# Locating the biaxial strain in the (11-20) plane at which LiHF2 (R-3m) attains a given minimum direct gap

We seek the biaxial strain in the (11-20) plane at which the minimum direct gap of LiHF2 (R-3m) equals 8.01 eV to within 0.03 eV. The calculations use PBEsol as implemented in GPAW. Runs are limited to 0, +1.5, +3 and +4.5 %, and no intermediate settings are available.

The initial calculation at 0 % yields 8.32 eV. At the extreme setting used first, the value was too high. Settings on one side are therefore the only ones left, and +1.5 % was tried next. It gave 8.16 eV. From the last two runs, a linear estimate puts the target at roughly +2.9 %. The run at +3 %, the nearest available setting, gives 7.99 eV. This agrees with the target of 8.01 eV within the tolerance, and the search ends after three runs.

For reference, every run discussed so far is summarised below, in the order in which it was made.

| strain (%) | minimum direct gap (eV) |
|---|---|
| 0 | 8.32 |
| 1.5 | 8.16 |
| 3 | 7.99 |